The goal is a density of 10.15 g/cm³, within 0.20 g/cm³. There are 13 crystals of space group P4/nmm that contain arsenic to choose from, and each is calculated with LDA in VASP only when needed.

The mean atomic mass of each candidate is already known and is listed below:

<table>
<tr><th>candidate</th><th>mean atomic mass (u)</th></tr>
<tr><td>ScFeAsO</td><td>47.93</td></tr>
<tr><td>CoRuAs</td><td>78.31</td></tr>
<tr><td>TaSiAs</td><td>94.65</td></tr>
<tr><td>Fe2As</td><td>62.20</td></tr>
<tr><td>MnCoAs</td><td>62.93</td></tr>
<tr><td>Mn2As</td><td>61.60</td></tr>
<tr><td>LuFeAsO</td><td>80.43</td></tr>
<tr><td>CoWAs</td><td>105.90</td></tr>
<tr><td>Cr2As</td><td>59.64</td></tr>
<tr><td>As2Se2O</td><td>64.76</td></tr>
<tr><td>NdFeAsO</td><td>72.75</td></tr>
<tr><td>BaCdAsF</td><td>85.92</td></tr>
<tr><td>LiBeAs</td><td>30.29</td></tr>
</table>

For crystals of space group P4/nmm that contain arsenic, the mean atomic mass and the density mostly rise together in earlier results, with a higher mean atomic mass going with a higher density. The choice below follows this.

1. The first candidate is NdFeAsO, with a density of 8.09 g/cm³.
2. With the value below the target, BaCdAsF is chosen for its higher mean atomic mass of 85.92 u. It yields 6.58 g/cm³.
3. For BaCdAsF, the value moved the wrong way. The mean atomic mass alone does not decide the outcome, so we keep going. With the value below the target, CoWAs is chosen for its higher mean atomic mass of 105.90 u. It yields 13.48 g/cm³.
4. From a linear estimate based on the last two results, the target lies near a mean atomic mass of 96.26 u. We take TaSiAs (94.65 u) and get 10.06 g/cm³.

The search among the candidates therefore ends with this crystal, whose result lies within the tolerance.